At which pressure does the volume per atom of Si5Ge3 (P-43m) come to 20.59 Å³, within 0.02 Å³? I tried to answer this with PET-MAD-S 1.6 calculations in UPET. I could only run the calculations at 0, 0.5, 1, 1.5 and 2 GPa, so the answer has to come from those settings.

I started at 0 GPa and got 21.08 Å³.
So far the value was too high. It is well established that pressure lowers the volume per atom, so the next setting to try was 0.5 GPa, and it gave 20.95 Å³.
Fitting a straight line to the last two runs points to about 1.88 GPa. The nearest setting, 2 GPa, gives 20.59 Å³.
That is close enough to the target of 20.59 Å³, so the search ends after three runs.